# Selecting from crystals of space group P3 by elastic constant C13

Sought is the one among 11 crystals of space group P3 whose elastic constant C13 equals 187.21 GPa within 6.00 GPa. Each candidate is calculated in turn with MACE-MPA-0 using MACE.

For each candidate, earlier calculations provide the volume per atom:

```
candidate,volume per atom (Å³)
Hf3Ru3BiAs2,17.6
Ta3Nb2VN6,11.1
Si9Sn2C,20.5
Ta2VN3,10.7
Tl2SnBiAsS6,27.9
SrLi2MgAsPO8,11.6
Na6S5O,22.7
Na2SnBiAsS6,24.7
Ta2RuN3,11.0
Ta2MoN3,11.1
Si9SnC2,17.5
```

For crystals of space group P3, earlier results point to a trend: a larger volume per atom mostly comes with a lower elastic constant C13. The choice of candidates follows it.

The search begins with SrLi2MgAsPO8, which gives 50.09 GPa.

With the value below the target, Ta2VN3 is tried next for its smaller volume per atom of 10.7 Å³. The result is 190.24 GPa.

This is the crystal that was looked for, and the search ends here.